For BiFeO3 (R3c), I want the pressure that puts the band gap at 0.50 eV, within 0.03 eV. The runs use PBE in GPAW 26.7.0. My calculations cover 0, 5, 10, 15 and 20 GPa and nothing else.

The first run, at 0 GPa, gives 1.09 eV. At the extreme setting used first, the computed value is too high. The remaining settings lie on a single side, and 5 GPa is taken next. It gives 0.97 eV. A linear estimate from the last two runs puts the target near 24.6 GPa, so I run at 20 GPa, the closest available setting. It gives 0.50 eV. This is within the tolerance, so I stopped after three runs.